# Screening crystals of 5 elements for a target band gap

The band gap of 11 crystals of 5 elements is to be calculated with TPSS in VASP, one candidate at a time, until one meets 1.42 eV within 0.10 eV.

Earlier calculations provide the formation energy for every candidate, as summarised below.

```
candidate     structure  formation energy (eV/atom)
BaSrTiSnO6         Pmm2                     -2.7657
KCaNbWO6          F-43m                     -2.4223
KNbCdWO6          F-43m                     -1.9647
CsRbAgSbCl6       F-43m                     -1.2919
BaSrHfTiO6         Pmm2                     -3.3157
CsRbAgBiCl6       F-43m                     -1.3502
BaSrZrTiO6         Pmm2                     -3.2700
CsRbAgAuCl6       F-43m                     -1.0223
Y4HfTi2SnO14       C2/m                     -3.2832
Y4Hf2TiSnO14       C2/m                     -3.3380
AlGaIn4As3P3         Cm                     -0.2601
```

Earlier results for crystals of 5 elements show that those with a higher formation energy mostly have a smaller band gap, and this guided the choice of candidates. The first calculation, for AlGaIn4As3P3, yields 0.35 eV. To raise the result, we choose a crystal with a lower formation energy, CsRbAgSbCl6 at -1.2919 eV/atom, which gives 1.45 eV. This is the crystal that was sought, and the search ends here.